Among 10 crystals of space group P-43m that contain phosphorus, we search for one with a formation energy of −0.30 eV/atom within 0.02 eV/atom, calculating each candidate separately with PET-OMat-S+D3(BJ) in UPET 0.3.1. Earlier calculations give the following values of mean nearest-neighbour distance for the candidates.

```
candidate,mean nearest-neighbour distance (Å)
Al4Sb3P,2.51
In4Sb3P,2.69
Ga4As3P,2.41
In4As3P,2.60
In4SbP3,2.60
In4BiP3,2.62
Al4AsP3,2.38
In4AsP3,2.57
Ga3InP4,2.39
Al4As3P,2.41
```

To guide the choice, we use a trend from earlier results for crystals of space group P-43m that contain phosphorus: those with a larger mean nearest-neighbour distance mostly have a higher formation energy.

We begin with Ga3InP4 and obtain −0.33 eV/atom. To bring the value up, the next candidate has a larger mean nearest-neighbour distance: Ga4As3P (2.41 Å). It returns −0.31 eV/atom. This is the crystal we were looking for, so the search ends.